Searching crystals that contain ruthenium for a chosen Debye temperature

Which of 8 crystals that contain ruthenium has a Debye temperature of 399 K, within 5 K? We calculated the Debye temperature one candidate at a time with MACE-MPA-0 in MACE 0.3.16. From earlier calculations, the candidates have the following values of volume per atom.

<table>
<tr><th>candidate</th><th>volume per atom (Å³)</th></tr>
<tr><td>Ba2TiRuO6 (Amm2)</td><td>13.41</td></tr>
<tr><td>NaLaRu2O6 (Amm2)</td><td>12.06</td></tr>
<tr><td>Ni3RuSi2Ge2 (Pm)</td><td>13.34</td></tr>
<tr><td>Ti2TaNbCu2Ru2 (Pmm2)</td><td>15.04</td></tr>
<tr><td>CuRu (P3m1)</td><td>13.14</td></tr>
<tr><td>BaSrLaRuO6 (R3)</td><td>15.67</td></tr>
<tr><td>Co2Ni2RuSi10 (Imm2)</td><td>13.57</td></tr>
<tr><td>Ta3GaRu2 (P4/mmm)</td><td>16.38</td></tr>
</table>

Among crystals that contain ruthenium, a larger volume per atom has mostly gone with a lower Debye temperature in earlier results, and this guides which candidate to try.

We started with BaSrLaRuO6, which gives 347 K. Too low, so a smaller volume per atom was needed next. Ti2TaNbCu2Ru2, with a volume per atom of 15.04 Å³, yields 290 K. Against the rule of thumb, Ti2TaNbCu2Ru2 took the value further from the target, which shows that the volume per atom alone does not decide the outcome. The search went on. Since the result is too low, we chose NaLaRu2O6, whose volume per atom is smaller at 12.06 Å³, and obtained 436 K. Joining the last two results by a straight line suggests a volume per atom of roughly 12.82 Å³. The closest remaining candidate is CuRu, at 13.14 Å³, which yields 399 K. That is close enough to the target, 399 K, and the search ends with this crystal after four runs.